## Tuning the minimum direct gap of Hf3Se5S (R3) by varying the biaxial strain in the (0001) plane

For Hf3Se5S (R3), the biaxial strain in the (0001) plane was varied to bring the minimum direct gap to 1.211 eV, within 0.004 eV. Each run was a rev-vdW-DF2 calculation in VASP. We were able to run the calculations at -1, -0.5, 0, +0.5 and +1 % and at no other settings.

At 0 %, the first calculation gave 1.199 eV. The value was below the target. Since one run could not show the direction, a second run was made at +0.5 %, which gave 1.219 eV. Although the target of 1.211 eV fell between the results of 0 % and +0.5 %, neither of these neighbouring settings came within the tolerance, so the search found no setting. The nearest result was 1.219 eV, obtained with +0.5 %. Linear interpolation placed the target at roughly +0.30 %.